## Search over share of Ti replaced by Sc for a target heat capacity at 300 K of TiB2 (P6/mmm)

We search for the share of Ti replaced by Sc that brings the heat capacity at 300 K of TiB2 (P6/mmm) to 15.88 J/(K·mol of atoms) ± 0.08 J/(K·mol of atoms), using PET-OMAD-S in UPET. No settings other than 0, 33.3, 66.7 and 100 % can be run.

At 100 %, the first calculation yields 16.44 J/(K·mol of atoms). Too high a value from the first run, made at the outermost setting, leaves one side to search. Running 66.7 % next yields 15.84 J/(K·mol of atoms). With the result this close to 15.88 J/(K·mol of atoms), within the tolerance, no further runs are needed. The search took two runs.